## Which of the crystals of four elements has the wanted mean nearest-neighbour distance

Which of 9 crystals of four elements has a mean nearest-neighbour distance of 2.4111 Å, within 0.0200 Å? We calculated the mean nearest-neighbour distance one candidate at a time with PET-OMat-S in UPET.

Below, each candidate is shown with its known mean atomic mass.

```json
[
  {"candidate": "Cd6TeSeS4 (P3m1)", "mean atomic mass (u)": 84.1},
  {"candidate": "V4Co4SiGe3 (P-43m)", "mean atomic mass (u)": 57.1},
  {"candidate": "Ag4TeSeS4 (Cm)", "mean atomic mass (u)": 76.6},
  {"candidate": "Ge2Sb2Te4Se (Cm)", "mean atomic mass (u)": 108.7},
  {"candidate": "BaCaLi2Sb2 (P-3m1)", "mean atomic mass (u)": 72.5},
  {"candidate": "Li2Mg2BiAs (Pmm2)", "mean atomic mass (u)": 57.7},
  {"candidate": "Fe2CoNiPd2 (Amm2)", "mean atomic mass (u)": 73.7},
  {"candidate": "Cs2InAuI6 (P4/mmm)", "mean atomic mass (u)": 133.9},
  {"candidate": "Al2Ga3As2P3 (R3m)", "mean atomic mass (u)": 50.6}
]
```

For crystals of four elements, earlier results show a larger mean nearest-neighbour distance mostly where the mean atomic mass is higher, so this trend guides the search.

1. We started with Li2Mg2BiAs, which gives 2.7489 Å.
2. The result exceeds the target, so the next choice was Al2Ga3As2P3, with its lower mean atomic mass of 50.6 u. It gives 2.4061 Å.

The result falls within the tolerance, so this is the crystal the search was looking for.